### Finding the biaxial strain in the (001) plane at which Y2Re4SiGeC2 (Amm2) reaches a target mean nearest-neighbour distance

At what biaxial strain in the (001) plane does Y2Re4SiGeC2 (Amm2) reach a mean nearest-neighbour distance of 2.1866 Å, within 0.0010 Å? Calculations with MACE-MPA-0 in MACE can answer that, as follows. Runs can be set up at -3.6, -2.4, -1.2 and 0 %, but not at any setting other than these.

The first calculation is at 0 % and yields 2.2117 Å. The value so far is too high. Since stretching a crystal usually moves its atoms apart, the next setting to try is -1.2 %, which gives 2.2029 Å. From a straight line through the two most recent results, the target should be at about -3.4 %. The run at -3.6 %, as close as possible to that, gives 2.1871 Å. This result is close enough to 2.1866 Å, and the search ends after three runs.